I searched 14 crystals that contain aluminium for a mean nearest-neighbour distance of 1.98 Å, allowing 0.04 Å either way, calculating one candidate at a time with TPSS in VASP 6.6.1. I already had the mean atomic mass of each candidate. The list follows.

| candidate | structure | mean atomic mass (u) |
|---|---|---|
| AlBiO3 | R3m | 57 |
| AlN | zinc blende | 20 |
| Al2InSb3 | I-4m2 | 89 |
| Al2TeSe | P4/mmm | 65 |
| AlGaSbP | Pmm2 | 62 |
| AlIn3N4 | Cm | 53 |
| AlInAsP | P3m1 | 62 |
| Al2GaInSb4 | I-42m | 91 |
| Al2InBN4 | P3m1 | 29 |
| AlBN2 | Pca2_1 | 16 |
| InAlN2 | P3m1 | 42 |
| AlGaO3 | C2/m | 29 |
| YAlN2 | R-3m | 36 |
| ScAl3O6 | Cm | 22 |

The choice of candidates follows earlier results for crystals that contain aluminium: there, those whose mean atomic mass is higher mostly have a mean nearest-neighbour distance that is larger as well.

First I calculated AlIn3N4 and got 2.03 Å.

The value lies above the target, so I went on to InAlN2, whose mean atomic mass is lower (42 u). It gave 1.96 Å.

That matches the target of 1.98 Å within the tolerance, which makes this crystal the one sought. The search took two runs.